# Screening crystals of space group Imma that contain oxygen by bulk modulus

This search runs through 8 crystals of space group Imma that contain oxygen one by one. It stops at a bulk modulus of 115.60 GPa, within 0.80 GPa. All calculations use rigid-ion Morse in LAMMPS. Earlier calculations supply the mean nearest-neighbour distance for each candidate. The table below gives them.

| candidate | mean nearest-neighbour distance (Å) |
|---|---|
| CaMnSnO4 | 2.0969 |
| MgCoGeO4 | 1.9162 |
| LiTiCrO4 | 1.9545 |
| TiMnZnO4 | 1.9746 |
| BaZrTi2O7 | 2.0142 |
| Mg2ZrO4 | 2.0574 |
| MgAl2O4 | 1.8146 |
| Mg2SnO4 | 2.0346 |

Among crystals of space group Imma that contain oxygen, a larger mean nearest-neighbour distance mostly goes with a lower bulk modulus. Earlier results show this. The choice of candidate follows it.

1. Candidate one is MgCoGeO4. Result: 158.63 GPa.
2. The result exceeds the target. So the search moves to a larger mean nearest-neighbour distance, picking Mg2SnO4 (2.0346 Å). The result is 141.16 GPa.
3. The result is too high. Next is CaMnSnO4, with a larger mean nearest-neighbour distance (2.0969 Å). It gives 115.75 GPa.

This crystal meets the target of 115.60 GPa. The search stops.